For TiReSe2S2 (Pm), the strain normal to the plane depends on biaxial strain in the (001) plane. Which value gives 1.3 %, within 0.1 %? PBE+D3(BJ) calculations in GPAW decide. Only a limited set of settings is available. It consists of -2, -1, +1 and +2 %.

We start at +2 %. The result is −1.5 %. Our value is too low. Because a crystal that is stretched in a plane usually gets thinner across it, the search moves toward +1 %. That run gives −0.7 %.

The change helped, but the target is not reached yet. Next is −1 %, further along. It gives 0.7 %. A straight line through the last two runs reaches the target near −1.9 %. The closest available setting is −2 %. It gives 1.3 %. Close enough. The target of 1.3 % is reached, and the search ends after four runs.

For reference, every run is listed below in sequence.

```json
[
  {"strain (%)": 2, "normal strain (%)": -1.5},
  {"strain (%)": 1, "normal strain (%)": -0.7},
  {"strain (%)": -1, "normal strain (%)": 0.7},
  {"strain (%)": -2, "normal strain (%)": 1.3}
]
```